## Which pressure brings Y2AlFeO6 (Fm-3m) to the wanted volume per atom

At which pressure does Y2AlFeO6 (Fm-3m) reach a volume per atom of 9.517 Å³, within 0.040 Å³? I worked this out with PBE calculations in Quantum ESPRESSO. Keep in mind that the calculations can only be done at 0, 5, 10 and 20 GPa.

First I tried 10 GPa and got 9.878 Å³.

With the current value too high, and given that pressure lowers the volume per atom, the sensible next step was 20 GPa. It produced 9.512 Å³.

This lands close enough to the target of 9.517 Å³, and the search ended after two runs.

For exactly 9.517 Å³, interpolating between the runs suggests roughly 19.86 GPa.